## C (diamond): thickness of a hydrogen-capped film with (111) faces for a specified band gap

For C (diamond), the thickness of a hydrogen-capped film with (111) faces giving a band gap of 2.885 eV, within 0.010 eV, is located through PBE calculations in GPAW 26.7.0. Only the following settings are available for runs: 6.2, 10.3, 14.4 and 18.6 Å.

At 10.3 Å, the result is 2.768 eV. The value is below target. To find the direction, the next run is at 14.4 Å: 2.663 eV. The last step went the wrong way. The next run, on the other side at 6.2 Å, gives 2.884 eV. The target is met within the tolerance, which ends the search.